For WTe2 (single layer), we look for the biaxial strain in its plane at which the electron affinity comes to 4.0 eV, allowing 0.1 eV either way. We use PBEsol in GPAW for each calculation. The available settings are 0, +1, +2 and +3 %, and runs can only be done at these values.

The first run, at 0 %, gives 3.5 eV. Here is what we know so far: the first run used the end of the range, and its value is too low. The remaining settings all lie on one side of it. Trying +1 % next, we get 3.7 eV. The value moved towards the target but did not reach it, so we continue to +2 % and get 3.8 eV. We moved in the right direction, but not far enough yet. The next run is at +3 %, and it gives 4.0 eV. That is close enough to the target of 4.0 eV, so the search stops here after four runs.